### Workflow record: density of Al3Co2Ag (Cm) controlled by pressure

The question was which pressure gave Al3Co2Ag (Cm) a density of 6.432 g/cm³, within 0.010 g/cm³. It was answered with calculations using PBE in VASP 6.6.1. Runs were possible only at the following settings: 0, 1.5, 3 and 4.5 GPa.

The first run, at 1.5 GPa, gave 6.302 g/cm³.

The current value was too low, and pressure raises the density. Accordingly, 3 GPa was chosen as the next setting. Its run gave 6.370 g/cm³.

The last two runs, joined by a straight line, pointed to about 4.4 GPa. At 4.5 GPa, the closest available setting, the result was 6.435 g/cm³.

The result lay close enough to the target of 6.432 g/cm³, so the search stopped here.

Each run from the steps above appears in the table below, listed in the order of execution.

```
pressure (GPa),density (g/cm³)
1.5,6.302
3,6.370
4.5,6.435
```